This memo tracks a search on Ti3SnPb2O9 (P4/mmm). The pressure is varied until the lattice parameter a is 3.907 Å within 0.002 Å. All runs use r2SCAN in VASP 6.6.1. The calculations cover 0, 2, 4 and 6 GPa. No other settings are available.

First run, at 6 GPa: 3.895 Å.

It is known that pressure usually shortens the lattice parameters. The value is too low, so 4 GPa is the next setting. It gives 3.907 Å.

The result is close enough to 3.907 Å. The search ends here, after two runs.